### Finding the biaxial strain in the (001) plane that gives HfTi3Si4 (Pm) its target volume per atom

Goal: find the biaxial strain in the (001) plane at which the volume per atom of HfTi3Si4 (Pm) reaches 14.810 Å³, within 0.030 Å³. We run PBEsol calculations in GPAW 26.7.0. The setup allows runs at -2, -1, 0, +1 and +2 % and at no other settings.

The run at +1 % gives 15.327 Å³. We know that stretching a crystal usually gives it more volume. With the value too high, the next setting is −1 %, and it returns 14.985 Å³.

A straight line through the last two runs reaches the target at about −2.0 %. The nearest available setting is −2 %, and it gives 14.827 Å³. This is within the tolerance, so the search stops here.